**InAgS2 (Pna2_1): matching a target minimum direct gap through the thickness of a film with (010) faces**

In this example we wanted to know at which thickness of a film with (010) faces the minimum direct gap of InAgS2 (Pna2_1) reached 1.19 eV, within 0.07 eV. We answered this with LDA calculations in VASP. Before these calculations, the crystal structures had been relaxed with r2SCAN. We could only run calculations at 4.1, 8.2, 12.3 and 16.3 Å, so we limited the search to these settings.

At 4.1 Å, the first calculation gave 2.13 eV.

We had started at one end of the range, and the result there was already too high. Because no setting lay further out on that side, the search could only continue in the other direction. The next run used 12.3 Å and returned 0.97 eV.

With the target between the results at 4.1 Å and 12.3 Å, we chose 8.2 Å as the next setting. It gave 1.21 eV.

The value lay within the tolerance, and the search was complete after three runs.